### A chosen maximum zone-centre phonon frequency without LO shift sought among crystals that contain beryllium

For 13 crystals that contain beryllium, the aim was to find one with a maximum zone-centre phonon frequency without LO shift of 473.64 cm⁻¹, within 20.00 cm⁻¹. The maximum zone-centre phonon frequency without LO shift was obtained one candidate at a time, with PBEsol in VASP.

Known values of the mean atomic mass for all candidates are listed below.

```json
[
  {"candidate": "Zn3Be2Se2S3", "structure": "R3m", "mean atomic mass (u)": 46.8},
  {"candidate": "BeCd3SeS3", "structure": "R3m", "mean atomic mass (u)": 65.2},
  {"candidate": "BeF2", "structure": "P6_222", "mean atomic mass (u)": 15.7},
  {"candidate": "BeCdTeSe", "structure": "Pmm2", "mean atomic mass (u)": 82.0},
  {"candidate": "BeSnAs2", "structure": "I-42d", "mean atomic mass (u)": 69.4},
  {"candidate": "Zn2BeSeS2", "structure": "Imm2", "mean atomic mass (u)": 47.1},
  {"candidate": "K4BeSb2", "structure": "R-3m", "mean atomic mass (u)": 58.4},
  {"candidate": "Be4S3O", "structure": "P-43m", "mean atomic mass (u)": 18.5},
  {"candidate": "NaBeSb", "structure": "P6_3/mmc", "mean atomic mass (u)": 51.3},
  {"candidate": "ZnBeSe2", "structure": "P3m1", "mean atomic mass (u)": 58.1},
  {"candidate": "Be5Pd", "structure": "F-43m", "mean atomic mass (u)": 25.2},
  {"candidate": "BeF2", "structure": "rutile", "mean atomic mass (u)": 15.7},
  {"candidate": "Na2Be2SbAs", "structure": "P-6m2", "mean atomic mass (u)": 43.4}
]
```

Among crystals that contain beryllium, earlier results indicate that the maximum zone-centre phonon frequency without LO shift is mostly lower where the mean atomic mass is higher. This served as a guide in the search. The first calculation was done for ZnBeSe2 and gave a maximum zone-centre phonon frequency without LO shift of 507.08 cm⁻¹. Too high a result was obtained, and the next candidate, BeCd3SeS3, was picked for its higher mean atomic mass of 65.2 u. Its result is 476.22 cm⁻¹. The target is met by BeCd3SeS3, which gave 476.22 cm⁻¹. The search took two runs.